## Strain along [11-20] under uniaxial stress required for a given Fermi velocity in TiS2 (CdI2 type)

The aim is the strain along [11-20] under uniaxial stress giving TiS2 (CdI2 type) a Fermi velocity of 3.812 ×10⁵ m/s, within 0.010 ×10⁵ m/s, found by LDA calculations in CP2K. Results are available solely for 0, +0.75, +1.5 and +2.25 %.

Run one, at +1.5 %, gives 3.785 ×10⁵ m/s. To learn which way raises the value, which is too low, a second run at +0.75 % follows, with 3.858 ×10⁵ m/s. Neither +0.75 % nor +1.5 %, adjacent among the available settings, gives a result within the tolerance of the target value, although the target of 3.812 ×10⁵ m/s lies between them. The best available is +1.5 %, at 3.785 ×10⁵ m/s. The straight line joining the two results meets the target at about +1.22 %.